Pressure required for a target Fermi velocity of AlTl3 (P-6m2)

Calculations with LDA in FLEUR determine the pressure at which the Fermi velocity of AlTl3 (P-6m2) comes to 8.74 ×10⁵ m/s, within 0.02 ×10⁵ m/s. Structures had been relaxed with PBE before these calculations. The accessible settings are limited to 0, 0.5, 1 and 2 GPa.

At 0 GPa, the first result is 8.61 ×10⁵ m/s. The first run used an extreme setting and gave a value that is too low, which leaves settings on one side only. The next is 0.5 GPa, giving 8.74 ×10⁵ m/s. The result is within the tolerance, so the search stops here, after two runs.